Searching crystals that contain selenium for a target volume per atom

Which of 10 crystals that contain selenium has a volume per atom of 24.5 Å³, within 0.7 Å³? You calculate the volume per atom for one candidate at a time with r2SCAN in the unnamed plane-wave code. The table gives the mean atomic mass, already known, for every candidate.

| candidate | structure | mean atomic mass (u) |
|---|---|---|
| Zn4HgTe2Se3 | R3m | 95.42 |
| Zn5Hg2Te6Se | Imm2 | 112.33 |
| AlGaIn2Se6 | P-6m2 | 80.02 |
| CsSeO4 | I4_1/amd | 45.98 |
| Sn2SeS | P4/mmm | 87.11 |
| Li4SeSO8 | P-1 | 19.06 |
| SiPb3Se | P3m1 | 145.73 |
| Al2Au2SeS3 | C2 | 77.88 |
| Bi2SeO6 | Ccce | 65.88 |
| Mg4Te3Se | Pm | 69.87 |

We pick candidates with a simple rule that holds for crystals that contain selenium: a higher mean atomic mass usually comes with a larger volume per atom.

The search begins with Sn2SeS. The calculation yields a volume per atom of 26.0 Å³. The result lies above the target. You move to a lower mean atomic mass and pick AlGaIn2Se6 (80.02 u), which yields 24.6 Å³. That matches the target of 24.5 Å³, and the search ends after two runs.